The question here is at which pressure the mean nearest-neighbour distance of Ca4SbBr2N (I-4m2) reaches 2.6271 Å, within 0.0030 Å, and we answer it with PET-OMAD-S calculations in UPET. The calculations can only be carried out at 0, 1, 2, 3 and 4 GPa, so the answer has to come from among these settings.

Starting from 3 GPa, the result is 2.6383 Å.

Our current value is too high. Physics points the way here: pressure usually brings the atoms closer together. Following that, we moved to 4 GPa and obtained 2.6258 Å.

This meets the tolerance, and the search is finished.

Between the runs, the value of 2.6271 Å would be hit exactly at around 3.90 GPa.